Calculations with PBEsol in GPAW are used to find the strain along [1-100] under uniaxial stress at which the mean nearest-neighbour distance of SiGe3O8 (R-3) matches 1.8555 Å, with a tolerance of 0.0008 Å. Runs were possible at -1.6, -0.8, 0, +0.8 and +1.6 % only, and the discussion below is confined to these settings.

As a starting point, the calculation at 0 % gives 1.8532 Å.

At +1.6 %, the calculation gives 1.8588 Å. This setting was selected because the preceding value was too low and because stretching a crystal usually moves its atoms apart.

A linear estimate based on the last two runs places the target near +0.66 %. The closest setting that can be used is +0.8 %, and there the result is 1.8559 Å.

With this result, the target of 1.8555 Å is met within the tolerance, and the search concludes after three runs.